Goal: which of 11 crystals of space group Pm has a longitudinal speed of sound of 5.04 km/s, within 0.20 km/s? Longitudinal speed of sound calculated one candidate at a time, with PET-OMat-S in UPET.

Candidates and their mean atomic mass, known in advance:

| candidate | mean atomic mass (u) |
|---|---|
| AlGa2As3 | 65.20 |
| Ir4SiGe3 | 126.86 |
| FeNiP | 48.50 |
| ZrNbNi2 | 75.38 |
| Fe3CoB4 | 33.71 |
| TiAlGa2P4 | 42.27 |
| Mn3PdIrMo3 | 93.91 |
| ZrV3Si4 | 44.55 |
| Co3Mo3Si2Ge2 | 66.61 |
| AlIn7Sb2N6 | 72.39 |
| MgHg3S4 | 94.29 |

We pick using a trend seen before in crystals of space group Pm. Those with a higher mean atomic mass mostly have a lower longitudinal speed of sound. The trend is not assumed beyond crystals of space group Pm. Ir4SiGe3 first. Result: 4.57 km/s. Under target, so lower mean atomic mass next. Candidate MgHg3S4, mean atomic mass 94.29 u. Result: 3.49 km/s. MgHg3S4 moved away from the target, against the rule of thumb. So mean atomic mass is not all that counts. Search continues. Under target, so lower mean atomic mass next. Candidate AlGa2As3, mean atomic mass 65.20 u. Result: 5.00 km/s. So this crystal meets the target of 5.04 km/s. Search finished after three runs.